Which of these 13 films with (001) faces has an electron affinity of 4.2 eV? We accept anything within 0.2 eV and check candidates one by one with PBEsol calculations in GPAW.

Earlier calculations give us the band gap of every candidate, as listed here:

| candidate | crystal structure | film | band gap (eV) |
|---|---|---|---|
| Na2SO4(001) | Fddd | 15.4 Å | 4.934 |
| NaF(001) | rock salt | 9.3 Å | 5.762 |
| SiGe(001) | C2/m | 20.1 Å, H-capped | 0.668 |
| BaCl2(001) | Pnma | 14.0 Å | 5.092 |
| KCl(001) | rock salt | 9.4 Å | 5.020 |
| ZrS2(001) | P2_1/c | 6.2 Å | 1.204 |
| ZrO2(001) | P2_1/c | 7.8 Å | 3.850 |
| WPbO4(001) | I4_1/a | 11.9 Å | 2.862 |
| MnWO4(001) | P2/c | 5.0 Å | 1.574 |
| SrO(001) | rock salt | 12.8 Å | 2.589 |
| Co2SbAsSe2(001) | P2_1 | 11.6 Å | 0.187 |
| NaZnF3(001) | Pnma | 10.8 Å | 3.703 |
| TaSeN(001) | P2_1/c | 5.6 Å | 0.313 |

Earlier results give a useful rule for films with (001) faces: where the band gap is larger, the electron affinity is mostly smaller. We let this guide the choice.

Our first choice is ZrS2(001), and we get 5.2 eV.

Too high. SrO(001), whose band gap is 2.589 eV, is larger in band gap and gives 1.1 eV.

A straight line through the last two results puts the target at a band gap of about 1.542 eV. Of the crystals left, MnWO4(001) comes closest with 1.574 eV, and it gives 4.2 eV.

MnWO4(001) meets the target with 4.2 eV. That took three runs.